Search for a target volume per atom among crystals of space group Immm

I go through 11 crystals of space group Immm one by one, calculating the volume per atom with r2SCAN in the unnamed plane-wave code, until one is within 0.20 Å³ of 14.10 Å³.

I already have the mean atomic mass for each of them:

| candidate | mean atomic mass (u) |
|---|---|
| BaSrCo6O8 | 44 |
| AlIn2N3 | 50 |
| Sr2CuO3 | 48 |
| Li2PdO2 | 30 |
| W3SnO8 | 67 |
| Li2NiO2 | 21 |
| Zr2HfO6 | 51 |
| Ir3WO8 | 74 |
| Li2PtO2 | 48 |
| TaNbCoRu5 | 105 |
| Zr2GeO6 | 39 |

Earlier results for crystals of space group Immm show that those with a higher mean atomic mass mostly have a larger volume per atom. I use this to choose the next candidate.

For Zr2HfO6, the first candidate, the volume per atom is 10.92 Å³. Too low, so next a crystal with a higher mean atomic mass: TaNbCoRu5, at 105 u. It gives 14.10 Å³. This is the crystal sought. Search finished after two runs.